# Locating a chosen effective hole mass among crystals that contain potassium

Among 10 crystals that contain potassium, we look for one whose effective hole mass comes to 1.764 mₑ, allowing 0.050 mₑ. The effective hole mass is obtained with PBEsol in Quantum ESPRESSO 7.5, candidate by candidate. Geometries were taken from an earlier relaxation with PBE.

The table that follows lists the band gap of each candidate, taken from earlier calculations.

```
candidate   structure  band gap (eV)
KPH2           P2_1/m           1.97
KIO3              R3m           2.51
K2CuAs           Cmcm           0.96
CsKAgSbCl6      F-43m           1.25
KClO3             R3m           5.16
K4Ag2SbAs        Amm2           1.07
K6IBrO2        P4/mmm           0.90
KScHf2O6         Amm2           3.41
KBrO3             R3m           3.84
KScTi2O6         Amm2           2.49
```

For crystals that contain potassium, earlier results link a larger band gap to a larger effective hole mass in most cases. The choice of the next candidate follows this rule.

The search starts with KBrO3. Its effective hole mass is 1.888 mₑ. Since the value exceeds the target, the search moves to KIO3, whose band gap of 2.51 eV is smaller. Its result is 0.659 mₑ. A straight line through the last two results puts the target at a band gap of about 3.71 eV. Of the crystals left, KScHf2O6 comes nearest, at 3.41 eV, and gives 1.792 mₑ. This crystal is the one sought, and the search ends after three runs.